The question here is which share of B replaced by Si brings the maximum gap near the Fermi level of AlBAs2 (P-4m2) to 0.56 eV within 0.01 eV. It is answered with PBEsol calculations in VASP 6.6.1. The calculations used crystal structures that had been relaxed beforehand with PBE. At settings other than 0, 6.25, 12.5 and 25 %, no runs could be done.

A first run at 12.5 % results in 0.50 eV. This lies below the target. To find out which way to go, a second run is made at 6.25 %, and it gives 0.52 eV. The last step went the right way but not far enough, so the next run is at 0 %, further on. It gives 0.57 eV. This meets the target within the tolerance, which ended the search. By interpolation between the runs, exactly 0.56 eV corresponds to about 1.25 %.